For Mg3CO (Cmme), we looked for the pressure at which the lattice parameter c was 5.16 Å, give or take 0.02 Å. We ran PBE in VASP at one setting after another. We could only run calculations at 0, 4, 8 and 16 GPa, so we limited the search to these settings.

The first run, at 4 GPa, gave 5.06 Å. We were too low at this stage. Since pressure usually shortens the lattice parameters, we moved to 0 GPa, on the side that should correct this. That run gave 5.17 Å. This was within the tolerance, so the search stopped here.